## Density of TaNb3O8 (C2/m) as a function of pressure

At which pressure does the density of TaNb3O8 (C2/m) come to 7.21 g/cm³, within 0.03 g/cm³? Runs with PBEsol in CP2K were made to find out. The set of settings was fixed in advance at 0, 5, 10 and 15 GPa, so runs could be made at these values only.

The first run, at 0 GPa, gave 6.93 g/cm³. Because pressure raises the density and the value so far was too low, the setting 5 GPa was tried next. It gave 7.06 g/cm³.

A linear estimate from the last two runs put the target at about 10.8 GPa. The run was made at 10 GPa, the nearest available, and gave 7.23 g/cm³. This was close enough to 7.21 g/cm³, and the search was closed after three runs.

Each run described above appears below, in the order in which it was made.

```
pressure (GPa)  density (g/cm³)
0                          6.93
5                          7.06
10                         7.23
```